### Search among crystals that contain aluminium for a crystal with the wanted band gap

Among 10 crystals that contain aluminium, we look for one whose band gap equals 0.77 eV, within 0.09 eV, calculating one candidate after another with PBE in PySCF 2.15.1. The crystal structures come from a prior relaxation with PBEsol.

Below, each candidate appears with its known mean atomic mass.

| candidate | structure | mean atomic mass (u) |
|---|---|---|
| AlN | zinc blende | 20.5 |
| ZnAl2Se4 | I-4 | 62.2 |
| AlGa5P6 | P3m1 | 46.8 |
| Al3Ag | P4/mmm | 47.2 |
| Al3As2P | Imm2 | 43.6 |
| Al2B2SbP3 | Fmm2 | 36.3 |
| Dy3AlN | Pm-3m | 105.7 |
| Al2CoAu | Heusler | 77.5 |
| Al3AsP2 | Cm | 36.3 |
| AlGa2As3 | P3m1 | 65.2 |

For crystals that contain aluminium, earlier results indicate that the mean atomic mass and the band gap mostly move in opposite directions. The search therefore picks candidates by their mean atomic mass.

The first candidate is ZnAl2Se4, with a band gap of 2.34 eV.

To bring the result down toward the target, we choose a higher mean atomic mass: Dy3AlN with 105.7 u, giving 0.00 eV.

Too low, so we turn to Al2CoAu, whose mean atomic mass of 77.5 u is lower. It gives 0.00 eV.

To bring the result up toward the target, we choose a lower mean atomic mass: AlGa2As3 with 65.2 u, giving 0.71 eV.

This crystal matches the target of 0.77 eV, so no further candidate is needed.